Which of 11 crystals of space group I-4m2 has an effective hole mass of 0.319 mₑ, within 0.030 mₑ? We calculate the effective hole mass for one candidate at a time with r2SCAN in VASP. The crystal structures were relaxed with PBEsol before these calculations.

Earlier calculations provide the band gap for all candidates, as listed here.

```
candidate   band gap (eV)
MgCd4O5              0.47
Al3As2P              1.80
ZrHfSi2O8            5.40
Zn2HgTe3             0.93
Cd2HgSe2S            0.53
ZrHfSi2S8            1.97
In2BP3               0.48
Al2BP3               1.10
AlIn2AsP2            1.42
Si4Ge5Sn             0.42
ZrHfSi2Se8           1.07
```

The search relies on a rule for crystals of space group I-4m2. From earlier results, those with a larger band gap mostly show a larger effective hole mass. We start with AlIn2AsP2. It gives 0.212 mₑ. Too low. We pick a candidate with a larger band gap, Al3As2P (1.80 eV). The result is 0.298 mₑ. The search is complete. This is the crystal it was looking for.